### Strain along [001] under uniaxial stress needed for a chosen transverse strain in HfSiO4 (I4_1/amd)

Question: at which strain along [001] under uniaxial stress does the transverse strain of HfSiO4 (I4_1/amd) reach 0.316 %, within 0.030 %? We answer this with AM05 calculations in VASP. The list of possible settings is fixed: -1, -0.5, +0.5 and +1 %. Runs at other settings are not possible.

At −0.5 %, the first calculation gives 0.151 %. So far the result is too low. From physics, a crystal that is stretched in one direction usually shrinks across it. The next setting is chosen on the side this points to. −1 % gives 0.302 %. That is within the tolerance of the target. The search ends here.